A search over the biaxial strain in the (001) plane for a chosen mean nearest-neighbour distance of K2PtBr4 (P4/mmm)

We determine, through calculations with PET-MAD-S 1.6 in UPET 0.3.1, the biaxial strain in the (001) plane at which the mean nearest-neighbour distance of K2PtBr4 (P4/mmm) equals 2.712 Å within 0.001 Å. Because the runs could be performed only at -2, -1, 0, +1 and +2 %, the search for the wanted value is restricted to these settings.

At 0 %, the initial run gives 2.724 Å.

The value so far was too high. Because stretching a crystal usually moves its atoms apart, the next run used -1 %, which gave 2.718 Å.

Following a linear estimate of about -2.0 % from the last two runs, we take the closest available setting, -2 %, which gives 2.712 Å.

That is close enough to the target of 2.712 Å, and the search is complete after three runs.